The search is for one of 9 crystals of two elements with a density of 11.161 g/cm³, give or take 0.200 g/cm³. Each candidate is calculated in turn with r2SCAN in VASP.

The table below gives the mean atomic mass, which is known for all candidates:

| candidate | structure | mean atomic mass (u) |
|---|---|---|
| SiSn7 | Cm | 107.38 |
| Cu4Pd | P4_2/m | 72.12 |
| TeO2 | P4_12_12 | 53.20 |
| AsTe | rock salt | 101.26 |
| Ta3Ga | Cmmm | 153.14 |
| Hf5Si3 | P6_3/mcm | 122.09 |
| Ge7Sn5 | R3 | 91.83 |
| Ti3Cu4 | I4/mmm | 56.83 |
| PbBi5 | P-62m | 208.68 |

Earlier results for crystals of two elements offer a useful guide: those with a higher mean atomic mass mostly have a higher density as well. The search begins with Ti3Cu4, giving 6.860 g/cm³. The result is below the target, so we turn to a crystal with a higher mean atomic mass, namely Hf5Si3 (122.09 u), which gives 11.091 g/cm³. That matches the target of 11.161 g/cm³, so this crystal is the one the search was after.